We want the minimum direct gap of CsZn4P3 (P4/mmm) to come to 0.740 eV, within 0.009 eV, and ask which strain along [001] under uniaxial stress achieves this. The answer comes from HSEsol calculations in VASP 6.6.1. We did not relax the structures with the same method: that step had already been done with r2SCAN. We can carry out runs at -1.2, 0, +1.2 and +2.4 % and at no other settings.

We begin at 0 % and obtain 0.803 eV.

This is too high, and a single run does not tell us which way to go. A second run at +2.4 % gives 0.922 eV.

A linear estimate from the last two runs puts the target near -1.3 %. The nearest setting we can use is -1.2 %, and it gives 0.734 eV.

This meets the tolerance, and no further runs are needed.